Calculations with PBE in the unnamed plane-wave code are used to find out at which biaxial strain in the (0001) plane the band gap of GaCuO2 (P6_3/mmc) equals 0.67 eV, within 0.01 eV. Only the following settings are available for runs: -1, 0, +1 and +2 %.

A first calculation at 0 % yields 0.78 eV.

Too high, but a single point says nothing about the slope. We therefore run at +2 %, which gives 0.67 eV.

Since this is within the tolerance, the search is finished after two runs.